The question here is at which share of Ti replaced by Hf the lattice parameter c of Ti3Nb2C2N3 (Imm2) reaches 15.9291 Å, within 0.0300 Å. We answer it with r2SCAN calculations in VASP. Runs can only be done at the following settings: 0, 33.3, 66.7 and 100 %.

The first result, at 33.3 %, is 15.5812 Å.

That falls short of the target. To see which way to go we need a second run, at 0 %, and it gives 15.4205 Å.

Wrong direction. We go to the other side instead, at 100 %, and get 16.0044 Å.

Since the target falls between 33.3 % and 100 %, the next run is at 66.7 %, in between. The result is 15.8767 Å.

The search ends without a match. The target of 15.9291 Å lies between the results for 66.7 % and 100 %, which are neighbouring settings, but neither result is within the tolerance. The closest is 66.7 % with 15.8767 Å. A straight line between the two results would reach the target at about 80 %.